We want the strain normal to the plane of Ti8N5 (P-4m2) at 0.56 %, within 0.10 %, and need the biaxial strain in the (100) plane that gets us there. Method: PBEsol, program: VASP. The available settings are limited to -1.5, -0.75, +0.75 and +1.5 %, and the answer must be sought among these.

Run 1 at +0.75 % gives -0.56 %. With the value too low and knowing that a crystal that is stretched in a plane usually gets thinner across it, we step over to -0.75 %. That run gives 0.61 %. That is within the tolerance, so the search stops here after two runs. If we interpolate between the runs, the exact value of 0.56 % falls at about -0.686 %.